At which shear strain between [001] and [100] does the mean nearest-neighbour distance of Ge2SnTeSe2 (Imm2) reach 2.742 Å, within 0.001 Å? Calculations with PBEsol in VASP answer this. Runs are available only at 0, +1.5, +3 and +4.5 %.

Starting at 0 %, we obtain 2.765 Å.

With the first run at an extreme setting and its value too high, the search can only continue to one side. +1.5 % gives 2.753 Å.

From a straight line through the last two runs, the estimate is +2.9 %. The run at +3 %, nearest to it, gives 2.744 Å.

Still short of the target after the last step, we go further to +4.5 %, which yields 2.742 Å.

The result is within tolerance, which ends the search after four runs.

The table lists every run above in order.

| strain (%) | mean nearest-neighbour distance (Å) |
|---|---|
| 0 | 2.765 |
| 1.5 | 2.753 |
| 3 | 2.744 |
| 4.5 | 2.742 |